The question addressed here is what biaxial strain in its plane gives ZrPI (single layer) a maximum zone-centre phonon frequency without LO shift of 293 cm⁻¹, within 2 cm⁻¹. It is answered by a sequence of r2SCAN calculations in the unnamed code. Calculations are available only at the following settings: 0, +1, +2 and +3 %.

The first run, at +1 %, gives 305 cm⁻¹. As the result exceeds the target and the direction of change is not yet known, a further run follows at +3 %, giving 288 cm⁻¹. A straight line through the last two runs reaches the target at about +2.4 %. The nearest available setting is +2 %, which gives 296 cm⁻¹. Between the neighbouring settings +2 % and +3 % the result passes the target of 293 cm⁻¹, but neither setting comes within the tolerance. The setting +2 % gives the closest value, 296 cm⁻¹. Interpolating linearly, the target would be reached at roughly +2.4 %.

For reference, all runs are summarised below in chronological order.

```
strain (%)  max. phonon at Γ, no LO shift (cm⁻¹)
1                                            305
3                                            288
2                                            296
```